**Finding the biaxial strain in the (001) plane that gives SrO2 (Cmcm) a set minimum optical phonon frequency**

The task: find the biaxial strain in the (001) plane that gives SrO2 (Cmcm) a minimum optical phonon frequency of 80.91 cm⁻¹, within 0.50 cm⁻¹. We calculate with r2SCAN+D3(BJ) in the unnamed code. Our data set gives results at -1, 0, +1 and +2 % only.

At 0 % the calculation gives 84.97 cm⁻¹. The result lies too high. A single run cannot show the trend. We test +1 % and get 88.28 cm⁻¹. The last two runs give a linear estimate of about -1.2 %. We choose -1 %, the closest setting, and find 80.91 cm⁻¹. Target met: -1 % yields 80.91 cm⁻¹. This takes three runs.